Finding the strain along [0001] under uniaxial stress that gives HfWN2 (P-6m2) a target Fermi velocity

For HfWN2 (P-6m2), the strain along [0001] under uniaxial stress is varied until the Fermi velocity reaches 2.70 ×10⁵ m/s within 0.01 ×10⁵ m/s. Each run is a PBE calculation in VASP 6.6.1. No values are stored for settings other than -2.4, -1.6, -0.8 and 0 %.

At −1.6 %, the starting run gives 2.77 ×10⁵ m/s.

One run cannot show the direction, and this one came out too high. The next run, at −2.4 %, gives 2.89 ×10⁵ m/s.

A linear estimate from the previous two runs gives about −1.13 %. Next comes −0.8 %, the nearest available setting, with 2.70 ×10⁵ m/s.

This is within the tolerance, so the search ends here.

The table below lists every run described above, in the order in which they were made.

```
strain (%)  mean Fermi velocity (×10⁵ m/s)
−1.6                                  2.77
−2.4                                  2.89
−0.8                                  2.70
```